Steering the electron affinity of MoS2 (single layer) with the biaxial strain in its plane

The goal is to find the biaxial strain in its plane at which the electron affinity of MoS2 (single layer) comes to 3.69 eV, give or take 0.03 eV. The tool for this is HSE06@PBE, run in GPAW 26.7.0. The crystal structures were relaxed beforehand with r2SCAN. Runs were possible at a fixed set of values, namely -1.2, 0, +1.2 and +2.4 %.

A first run at +1.2 % returns 4.14 eV. The result lies above the target. A second run, at 0 %, is needed to find the direction. It yields 3.93 eV. The last two runs define a straight line. It hits the target at roughly -1.4 %. At -1.2 %, the nearest setting, the value is 3.71 eV. This result is close enough to the target of 3.69 eV. The search is over after three runs.